## Finding a prescribed transverse speed of sound within crystals that contain zinc

Among 14 crystals that contain zinc, we seek one with a transverse speed of sound of 1.746 km/s (within 0.080 km/s). Candidates are calculated singly, with MACE-MPA-0 in MACE, until one meets this.

The following table shows the mean nearest-neighbour distance of the candidates, as found in earlier calculations.

```
candidate,structure,mean nearest-neighbour distance (Å)
MgZnCd2S3O,Pm,2.2538
ZnNiRu2,P4/mmm,2.6075
Na2ZnSiO4,C222_1,1.8579
ZnO,rock salt,2.1672
ZnCuTeS,R3m,2.3736
Mg2Zn2Ge3SnO12,R3,1.9497
Zn2CdHgS4,P3m1,2.4322
Mg2ZnCdTe4,R3m,2.7786
ScZn2Al3O8,Cm,1.9307
MgHf2ZnO6,R3,2.0501
ZnRuAs2,R3m,2.3958
ScZn2PN4,I-4,1.8206
ZnCuO2,R3m,1.9807
MgZn3Te2Se2,Pm,2.5575
```

The choice is guided by earlier results for crystals that contain zinc, in which those with a larger mean nearest-neighbour distance mostly have a lower transverse speed of sound.

The first candidate is MgHf2ZnO6, whose transverse speed of sound comes out as 2.660 km/s. Since the value exceeds the target, the next candidate should have a larger mean nearest-neighbour distance. This is ZnCuTeS, at 2.3736 Å, which yields 1.693 km/s. This crystal meets the requirement, and the search is complete.